The aim was to find the thickness of a film with (10-10) faces that brings the work function of Al3NiCu2 (P-3m1) to 4.36 eV, within 0.02 eV. The calculations used PBEsol in GPAW. No setting other than 3.6, 7.1, 10.7 and 14.3 Å is accessible to the calculations.

At 14.3 Å, the first calculation gave 4.56 eV. The search began at an extreme setting. That run gave a value above the target. All remaining candidates therefore lie on one side. The next run, at 7.1 Å, gives 4.37 eV. This meets the tolerance. In total, the search required two runs.